I searched 13 crystals of space group R3m for a transverse speed of sound of 2.8 km/s within 0.1 km/s. The transverse speed of sound of each candidate was computed individually with LDA in CP2K.

Earlier calculations provide the following values of the mean nearest-neighbour distance for the candidates.

| candidate | mean nearest-neighbour distance (Å) |
|---|---|
| Zn2TeS | 2.38 |
| Hg2TeSe | 2.67 |
| GeAs2Te3S | 2.74 |
| Cd2TeS | 2.58 |
| AlIn3Sb3P | 2.57 |
| Al7AsP6 | 2.35 |
| Hg2TeS | 2.59 |
| GaAlAs2 | 2.45 |
| Ge4TeSe3 | 2.65 |
| Ga2AsP | 2.36 |
| Al3GaSbAs3 | 2.46 |
| Si6SnC | 2.14 |
| AlGaSbAs | 2.49 |

Earlier results for crystals of space group R3m show that those with a larger mean nearest-neighbour distance mostly have a lower transverse speed of sound, and I used this to guide the choice. I began with GeAs2Te3S, which gave 2.1 km/s. As the result was below the target, the next candidate needed a smaller mean nearest-neighbour distance. Ge4TeSe3, with 2.65 Å, gave 2.4 km/s. I estimated the required mean nearest-neighbour distance at about 2.53 Å with a straight line through the last two points. AlGaSbAs, at 2.49 Å, was the closest match left and gave 2.8 km/s. The calculation for AlGaSbAs gave 2.8 km/s, which meets the target of 2.8 km/s.